Which thickness of a film with (11-20) faces gives ZrWC2 (P-6m2) a mean nearest-neighbour distance of 2.09 Å, within 0.01 Å? Runs with PET-OMat-S in UPET are used to find it. Runs are available only at 4.6, 6.2, 7.7 and 9.3 Å.

Starting at 4.6 Å, the calculation gives 2.05 Å. The starting setting was the most extreme one available. Its value fell short of the target. Settings on the far side do not exist, so the search moved the other way. With 6.2 Å, the value is 2.09 Å. The search finished after two runs. The last result is within the tolerance.